Task: find the biaxial strain in the (0001) plane at which the mean nearest-neighbour distance of NbWS4 (P-3m1) reaches 2.425 Å, within 0.001 Å. Each trial is a PBE+D3(BJ) calculation in VASP. For this exercise, the available settings are limited to -2.25, -1.5, -0.75 and 0 %.

A first calculation at -2.25 % yields 2.420 Å.

So far the result is too low, and it is known that stretching a crystal usually moves its atoms apart. The search therefore continues with -1.5 % and obtains 2.425 Å.

The target of 2.425 Å is now met within the tolerance, and the search is complete.